### Density of crystals of space group Amm2 and selection of a candidate

Among 13 crystals of space group Amm2, a crystal with a density of 4.54 g/cm³ ± 0.20 g/cm³ is sought. Candidates are calculated one after another using UPET 0.3.1 at the PET-OMat-S level. Known values of the mean atomic mass for all candidates are given in the following table.

| candidate | mean atomic mass (u) |
|---|---|
| Al13Co2Sn | 36.71 |
| Cd3CoS4 | 65.55 |
| Mg5Ag3 | 55.64 |
| IrWO5 | 65.15 |
| Co3NiSn2 | 78.82 |
| Ni2BC | 35.05 |
| Rb2CaSnBrCl5 | 58.69 |
| MnFeNi5Pd | 63.83 |
| Sc2ZrHf5N2 | 110.16 |
| AgAu2Pd3 | 136.84 |
| ZrTiPb2S6 | 74.59 |
| ZrSnPb2O6 | 72.03 |
| YScSb4 | 103.48 |

In earlier results for crystals of space group Amm2, the mean atomic mass and the density mostly rise together: a higher mean atomic mass goes with a higher density. This trend is used in selecting the next candidate.

Starting with ZrSnPb2O6, a value of 8.14 g/cm³ was obtained. As the last result is too high, Al13Co2Sn, with a lower mean atomic mass (36.71 u), was calculated next and gave 3.79 g/cm³. To bring the value up, the next pick had a higher mean atomic mass. It was Mg5Ag3, whose mean atomic mass was 55.64 u, and the result was 4.70 g/cm³. This is within the tolerance of the target, so this crystal is the one sought, and the search was ended after three runs.